Target: a volume per atom of 15.552 Å³ for Ti3Al8Mo (Amm2), within 0.006 Å³. I vary the strain along [100] under uniaxial stress and calculate with MACE-MPA-0, using MACE. Only -1.5, -0.75, 0, +0.75 and +1.5 % can be computed, so I stay with those.

The first run, at +1.5 %, gives 15.643 Å³. So far the result is too high. I know that stretching a crystal usually gives it more volume. That points to +0.75 %, and there I got 15.613 Å³. From a straight line through the last two runs: about -0.77 %. Next run at -0.75 %, the closest I can use. Result: 15.556 Å³. This result is within the tolerance, so no further runs are needed.